Which of 14 sheets that contain tantalum has a work function of 5.42 eV, within 0.05 eV? We calculate the work function for one candidate at a time, using PBE+D3(BJ) in GPAW 26.7.0. Earlier calculations give the mean nearest-neighbour distance for each candidate. They are listed in the table below.

| candidate | form | mean nearest-neighbour distance (Å) |
|---|---|---|
| Ta2WS6 | 2 layers | 2.430 |
| Ta2ZnS4 | 2 layers | 2.473 |
| ZrTaS4 | single layer | 2.488 |
| Ta3Br8 | single layer | 2.630 |
| TaS2 | turned 180°, S over a hollow | 2.469 |
| HfTaSe2S2 | single layer | 2.532 |
| TiTaSe2S2 | single layer | 2.482 |
| TaNbPdS6 | single layer | 2.407 |
| Ta2Se3S | single layer | 2.528 |
| TaMoS4 | single layer | 2.427 |
| Hf3TaSe7S | single layer | 2.590 |
| HfTaSe4 | single layer | 2.620 |
| TaSe2 | turned 180°, Se over a hollow | 2.596 |
| TaMoSe4 | 2 layers | 2.554 |

The choice was guided by earlier results for sheets that contain tantalum. In that group, those with a larger mean nearest-neighbour distance mostly have a smaller work function.

We start with TaS2. The result is 5.96 eV.

This is too high. So we pick a crystal with a larger mean nearest-neighbour distance: TaMoSe4, with 2.554 Å. It gives 5.44 eV.

It meets the target within the tolerance. The search needed two runs to find this crystal.